We sought the share of Zr replaced by Ti at which the density of ZrH2 (I4/mmm) reaches 5.75 g/cm³, within 0.09 g/cm³, using PET-OMAD-S calculations in UPET. Only the settings 0, 25, 50 and 100 % are accessible in the present set of runs.

A first calculation at 50 % results in 4.95 g/cm³. To establish a direction after this too-low value, we calculated at 100 %, obtaining 3.97 g/cm³. From a straight line through the two most recent points, the target lies at roughly 9 %. At 0 %, the closest setting available, we obtain 5.78 g/cm³. Since this result is within the tolerance, no further runs were needed. In total, the search took three runs.